Calculations with PBEsol, run in VASP 6.6.1, are used to locate the biaxial strain in the (10-10) plane at which the mean nearest-neighbour distance of AuPd (R-3m) comes to 2.783 Å, with a tolerance of 0.001 Å. Calculations are available at 0, +0.75, +1.5 and +2.25 % and at no other settings.

A first calculation is made at 0 % and returns 2.807 Å. The first run was placed at one end of the range of settings, and its result came out too high. Only settings on one side are left to try, so the search moves to +1.5 %, which gives 2.793 Å. Fitting a straight line to the last two runs gives an estimate of about +2.57 % for the target. With +2.25 % as the nearest available setting, the result is 2.783 Å. Here the result agrees with the target of 2.783 Å to within the tolerance, and the search closes after three runs.